## Selection of a crystal by minimum optical phonon frequency from crystals of three elements

Which of 13 crystals of three elements has a minimum optical phonon frequency of 45.10 cm⁻¹, within 5.00 cm⁻¹, is determined with LDA in CP2K, the minimum optical phonon frequency being calculated for one candidate at a time.

The table below lists the bulk modulus of the candidates as known from earlier calculations.

```
candidate  structure  bulk modulus (GPa)
Sc2AlN3         Immm               233.3
Ti2SiGe         Pmma               124.6
YBiI6             R3                12.9
GaIn3Se4        P3m1                29.4
Al4SbAs3        P3m1                68.4
In2SbP          R-3m                70.4
Cu3Ag3Sn2       Pmm2               118.3
GaAlSb2          R3m                56.3
Al2TlP3        I-4m2                78.7
YScP2         P4/mmm               103.1
Cd4HgTe5         R3m                45.4
GaInSe2       P4/mmm                68.3
GeSn2Se6       P-31m                38.4
```

For crystals of three elements, a higher bulk modulus has mostly been found together with a higher minimum optical phonon frequency. The next candidate is chosen on this basis.

1. As the first candidate, In2SbP is calculated, and its minimum optical phonon frequency comes out as 81.53 cm⁻¹.
2. The result exceeds the target, and a candidate with a lower bulk modulus is therefore chosen, namely YBiI6 (12.9 GPa). It yields 36.48 cm⁻¹.
3. A straight line through the last two results places the target at a bulk modulus of about 23.9 GPa. Of the remaining candidates, GaIn3Se4 comes nearest (29.4 GPa) and gives 14.91 cm⁻¹.
4. Contrary to the rule of thumb, GaIn3Se4 gives a value further from the target, which shows that the bulk modulus is not the only factor. The search goes on. As the value is too low, Al4SbAs3 is calculated next, its bulk modulus being higher at 68.4 GPa. The result is 47.69 cm⁻¹.

The target value of 45.10 cm⁻¹ is reached with this crystal, after four runs in total.